The aim is to find the pressure that brings the lattice parameter c of Mg2ZnO3 (Pmmm) to 9.0041 Å, with a tolerance of 0.0050 Å. Runs were done with MACE-MPA-0 in MACE 0.3.16. Calculations can be carried out at 0, 1.5, 3, 4.5 and 6 GPa only.

A first calculation was made at 3 GPa, giving 9.0282 Å. The value so far is too high. Since pressure usually shortens the lattice parameters, the next run uses 4.5 GPa, which gives 9.0021 Å. The target of 9.0041 Å is thus met within tolerance, and the search stops here. Interpolating between the runs, a value of exactly 9.0041 Å is estimated at about 4.39 GPa.